We search for the biaxial strain in the (0001) plane that brings the mean nearest-neighbour distance of Mg3Sb2 (P-3m1) to 2.933 Å within 0.005 Å, using r2SCAN in GPAW. Runs are available at -3, -1.5, 0, +1.5 and +3 % and at no other setting.

At 0 %, the first calculation yields 2.876 Å. With the value too low, the study turns to the side that the physics favours, because stretching a crystal usually moves its atoms apart. It runs +1.5 % and obtains 2.904 Å. Drawing a straight line through the last two results places the target near +3.1 %. We take +3 %, the nearest setting we can use, and obtain 2.932 Å. The result lies within the tolerance, which ends the search after three runs.